Search over pressure for a given lattice parameter a in CdTe (zinc blende)

This section looks for the pressure at which the lattice parameter a of CdTe (zinc blende) is 6.19 Å, within 0.01 Å. All runs use PBEsol in GPAW. The accessible settings are limited to 0, 2, 4 and 8 GPa, and no intermediate values can be run.

Starting at 4 GPa, the result is 6.30 Å.

So far the result is too high, and pressure usually shortens the lattice parameters. This points to 8 GPa as the next setting, which yields 6.18 Å.

This meets the target of 6.19 Å within the tolerance, and no further runs are needed after two runs.

An interpolation between the runs places exactly 6.19 Å at about 7.67 GPa.